## Exercise: setting the strain normal to the plane of Si2Ge3Sn (Imm2) by changing the biaxial strain in the (001) plane

At which biaxial strain in the (001) plane does the strain normal to the plane of Si2Ge3Sn (Imm2) reach 1.9 %, within 0.2 %? We answer this with PBEsol calculations in VASP. In this exercise, calculations are limited to -2.4, -1.2, +1.2 and +2.4 %.

At +1.2 %, the first calculation gives -1.0 %.

We move to -2.4 %, since the value so far is too low and a crystal that is stretched in a plane usually gets thinner across it. This run gives 1.9 %. That meets the target of 1.9 % within the tolerance, and the search ends.